**Picking out one of the films with (100) faces by its ionisation energy**

Using GPAW 26.7.0 with PBEsol, I went through 11 films with (100) faces one at a time to find one with an ionisation energy of 4.8 eV, within 0.1 eV. For each candidate, the band gap from earlier calculations is as follows.

```
candidate        crystal structure                    film  band gap (eV)
HfGeO4(100)                  I-4m2                   5.7 Å           2.59
Mg2SnO4(100)                  Pbam                   7.8 Å           1.79
SrBrF(100)                  P4/nmm                   8.4 Å           4.37
Nb2O5(100)                    Pmmn                   9.5 Å           1.97
GaIn2Sb3(100)                I-4m2                   4.5 Å           0.74
Ge(100)                   P4_32_12        14.8 Å, H-capped           0.88
SrZnAsF(100)                     –  8 Å, As at the surface           1.07
AlB2N3(100)                  I-4m2                   5.4 Å           1.93
CdSO4(100)                  Pmn2_1                  13.0 Å           2.97
NbNO(100)                   I4_1md                   7.8 Å           1.43
Ga2InSbAs2(100)               Imm2                   4.2 Å           1.25
```

Guide for the choice: in earlier results for films with (100) faces, those with a larger band gap mostly also have a higher ionisation energy.

I started with NbNO(100), which gives an ionisation energy of 6.4 eV. The result is above the target, so the next candidate should have a smaller band gap. Ge(100) has 0.88 eV and comes out at 4.9 eV. That matches the target of 4.8 eV, and the search is done after two runs.